Selecting a crystal by Young's modulus from among crystals that contain tin

Which of the 14 crystals that contain tin has a Young's modulus of 182.0 GPa, to within 6.0 GPa? The Young's modulus is calculated for one candidate at a time with PET-OMAD-S in UPET 0.3.1. Earlier calculations give the following values of mean nearest-neighbour distance for the candidates.

```
candidate              mean nearest-neighbour distance (Å)
Si7Sn5 (P3m1)                                       2.4818
Si3SnO8 (Immm)                                      1.8032
HfSn3O8 (Immm)                                      2.0676
Si4GeSn2C (Cm)                                      2.2018
Sn4SbAs3 (Pm-3m)                                    2.9071
Si7Sn3 (I-4m2)                                      2.4606
Mg4SnN4 (P-43m)                                     2.0899
Y2GaSn2Bi (Amm2)                                    3.0093
Si4Ge3Sn3 (Imm2)                                    2.4812
SiGeSnN4 (Cc)                                       1.8003
Si8Ge2SnC (P1)                                      2.2001
Cd3Sn3B2C2 (P-6m2)                                  2.2992
SnPb3 (P3m1)                                        2.9388
ScAuSn (half-Heusler)                               2.7778
```

The search draws on a trend seen in earlier results for crystals that contain tin, where a larger mean nearest-neighbour distance mostly comes with a lower Young's modulus. The first candidate is Si7Sn3, with a calculated Young's modulus of 77.2 GPa. The result lies below the target. We therefore move to a smaller mean nearest-neighbour distance and try HfSn3O8 (2.0676 Å), which gives 183.2 GPa. This is the crystal the search was looking for, so it ends here.